### Locating the wanted ionisation energy among films with (11-20) faces

Among 9 films with (11-20) faces, the workflow seeks one with an ionisation energy within 0.080 eV of 3.808 eV, calculating the ionisation energy with PBEsol in Quantum ESPRESSO 7.5 for one candidate at a time. Earlier calculations give the band gap of each candidate:

| candidate | crystal structure | film | band gap (eV) |
|---|---|---|---|
| MgCd3Te2S2(11-20) | R3m | 4.3 Å | 2.22 |
| KMgAs(11-20) | P6_3mc | 6.7 Å | 0.75 |
| In5Sb3AsP(11-20) | R3m | 8.9 Å | 0.79 |
| AgHF2(11-20) | R-3m | 7.4 Å | 1.85 |
| AlGaB2N4(11-20) | P3m1 | 4.3 Å | 1.57 |
| HgCdTe2(11-20) | P3m1 | 6.9 Å | 1.40 |
| ScInO3(11-20) | R3c | 5.4 Å | 2.04 |
| SrMg4PbC2O2(11-20) | – | 8 Å, Pb at the surface | 0.52 |
| InN(11-20) | wurtzite | 10.6 Å | 0.34 |

Earlier results for films with (11-20) faces indicate that those with a larger band gap mostly have a higher ionisation energy, and the search uses this.

Starting with MgCd3Te2S2(11-20), the result is 5.784 eV.

Next, with a smaller band gap: KMgAs(11-20) (0.75 eV), giving 3.791 eV.

The crystal therefore meets the target 3.808 eV, which completes the search.